This record covers a search among 14 crystals of space group I-4 for a band gap of 4.0 eV within 0.2 eV. The band gap of each candidate was calculated individually, using PBE in GPAW. All calculations used structures previously relaxed at the PBEsol level. Known values of the mean atomic mass for the candidates are tabulated below.

```
candidate   mean atomic mass (u)
AlGaIn2N4                  47.80
LiLaW2O8                   53.46
ZnCu2SiTe4                 91.37
ZnCu2SiS4                  43.60
CsAs4F13                   37.75
LiLaW2Se8                  95.44
Ga4SbAsP2                  67.19
Cu2ZnSnS4                  54.93
ScNbGe2O8                  34.26
HfSi4C5                    35.09
AlGa4Sb5                   91.47
BPO4                       17.63
SrHfTiPbO6                 61.72
GaPO4                      27.45
```

For crystals of space group I-4, earlier results indicated that the band gap was mostly smaller where the mean atomic mass was higher. The search made use of this.

Run one was done for BPO4 and gave 7.5 eV. To bring the value down, a higher mean atomic mass was needed. LiLaW2O8, at 53.46 u, was calculated and returned 4.1 eV. This crystal satisfied the criterion, and the search was closed.